The question was at which strain along [111] under uniaxial stress the uniaxial stress of ZnS (zinc blende) reaches -0.947 GPa, to within 0.100 GPa. I've tried to answer it with PET-MAD-S 1.6 calculations in UPET 0.3.1. I should mention that I'm limited to -1, -0.5, +0.5 and +1 %, and runs at any other setting aren't possible.

To begin with I did a run at +0.5 % and got 0.570 GPa. Because more stretching needs more tensile stress, a value that is too high tells you which side of the range to search. I therefore went to -0.5 % and got -0.604 GPa. Going by a straight line through the two most recent runs, the target should lie near -0.79 %. I used the nearest available setting, -1 %, which gave -1.191 GPa. None of the available settings gets within the tolerance. The target of -0.947 GPa sits between the results for -1 % and -0.5 %, adjacent settings, and the better of them is -1 % with -1.191 GPa. A linear interpolation suggests the target would be reached at about -0.79 %.